Out of 9 crystals that contain magnesium, we wanted the one whose minimum direct gap is 3.70 eV, give or take 0.20 eV. Each candidate was calculated in turn with TPSS, using VASP. From earlier calculations, the volume per atom of each candidate is already known:

| candidate | volume per atom (Å³) |
|---|---|
| SrMg2Bi2 (P-3m1) | 32.357 |
| MgHgTeSe (R3m) | 31.723 |
| MgF2 (rutile) | 11.076 |
| Mg3HgSe2S2 (P3m1) | 25.838 |
| MgZn2Se3 (P3m1) | 24.292 |
| MgO (rock salt) | 9.458 |
| MgO (P6_3mc) | 12.081 |
| MgPbS2 (P-4m2) | 29.079 |
| Mg2HgSeS2 (P3m1) | 25.421 |

The choice is guided by earlier results for crystals that contain magnesium: in those, a larger volume per atom mostly came with a smaller minimum direct gap. Starting with MgF2, the calculated minimum direct gap is 7.29 eV. This is more than the target, which points toward a larger volume per atom. Mg2HgSeS2, with 25.421 Å³, gives 0.79 eV. Too low, so the next choice is a crystal whose volume per atom is smaller. That is MgO (P6_3mc), at 12.081 Å³, and it comes out at 3.57 eV. That is close enough to 3.70 eV, so the search stops with this crystal.